## Density among crystals of space group Amm2

Goal: find, among 13 crystals of space group Amm2, a crystal whose density is within 0.2 g/cm³ of 4.8 g/cm³. The density of each candidate is calculated separately with PET-MAD-S 1.6 in UPET. Already available is the mean atomic mass of every candidate, as shown below.

| candidate | mean atomic mass (u) |
|---|---|
| Ba2TiSnO6 | 53.72 |
| BaSrSi12 | 40.14 |
| LiNbO3 | 29.57 |
| LiAg3Pd2H4 | 54.74 |
| Zr2TiPb3O9 | 66.39 |
| PtWMo2 | 142.71 |
| Nb2SiN | 56.98 |
| Ga4SbAs3 | 78.18 |
| BaSrTi2O6 | 41.67 |
| ZrTi2NbSi8 | 42.05 |
| Ba3ZrTi2O9 | 49.53 |
| Ti3VSi8 | 34.94 |
| SrTaNb2O6 | 55.04 |

Among crystals of space group Amm2, a higher mean atomic mass has mostly gone with a higher density in earlier results, and the search uses this as a guide. The search begins with Ti3VSi8, which gives 4.2 g/cm³. To bring the value up, BaSrSi12 is chosen for its higher mean atomic mass of 40.14 u. It yields 3.4 g/cm³. Against expectation, BaSrSi12 moves the result away from the target. The mean atomic mass is therefore not the only factor, and further candidates follow. Since the value is below the target, the next candidate has a higher mean atomic mass: LiAg3Pd2H4 at 54.74 u, giving 8.1 g/cm³. The last two results, on a straight line, place the target near a mean atomic mass of 44.49 u. We take ZrTi2NbSi8, the closest of the rest at 42.05 u, and obtain 4.7 g/cm³. This value matches the target of 4.8 g/cm³ within the tolerance, so the search ends with this crystal.